## Progress on matching a set Debye temperature among crystals that contain silicon

We have been working through 13 crystals that contain silicon to find one with a Debye temperature of 279.2 K, within 10.0 K, by calculating the Debye temperature of each candidate in turn with SevenNet-l3i5 in SevenNet.

The table below gives the mean atomic mass of each candidate, which was known before the search began.

```
candidate,structure,mean atomic mass (u)
SiGe2Sn,P-4m2,73
Zn4SiS6,Cc,44
ZrTa2Si9C12,P31m,35
Mn8Ru4SiGe3,P-43m,68
Si5Ge6Sn,C2,58
CoNiRuSi6,P3m1,43
Si6GeSn5,P31m,70
ZrSiC2,P6_3mc,36
HfSiN2O,Cc,50
NaYSi2O6,P4/mmm,26
TiCo2RuSi8,P4/mmm,41
SiGeSn2O8,Pmmm,39
Fe3Si,Pm-3n,49
```

Among crystals that contain silicon, a higher mean atomic mass has generally gone together with a lower Debye temperature in earlier results, so the search was steered accordingly. The search opened with SiGeSn2O8, which gave 645.9 K. Since the value lay above the target, the next candidate was Si6GeSn5, which has a higher mean atomic mass of 70 u, and its calculation returned 274.6 K. The search therefore stopped with this crystal as the one being looked for.